We set out to find which biaxial strain in the (001) plane gives Sc2BC2 (I4/mmm) a density of 3.496 g/cm³, within 0.008 g/cm³, by calculating with MACE-MPA-0 in MACE. The choice is limited, as the calculations can be carried out only at -0.75, 0, +0.75 and +1.5 %.

At 0 %, the starting point, the result is 3.549 g/cm³. So far the value is too high. Since stretching a crystal usually lowers its density, the next setting to try is +0.75 %, which gives 3.496 g/cm³. That is within the tolerance, so the search stops here.